## Tuning the density of NiPtGe2 (Pmn2_1) by biaxial strain in the (001) plane

Problem: for NiPtGe2 (Pmn2_1), which biaxial strain in the (001) plane brings the density to 11.028 g/cm³ within 0.008 g/cm³? Each trial is a WC calculation in SIESTA. The available settings are limited to -1, -0.5, 0, +0.5 and +1 %.

We begin at 0 % and obtain 11.067 g/cm³. With the value too high and given that stretching a crystal usually lowers its density, the search moves to +1 %. Result: 10.977 g/cm³.

By a straight line through the last two runs, the target lies at about +0.43 %. Running +0.5 %, the closest available, yields 11.030 g/cm³. This lies within the tolerance, so the search ends after three runs.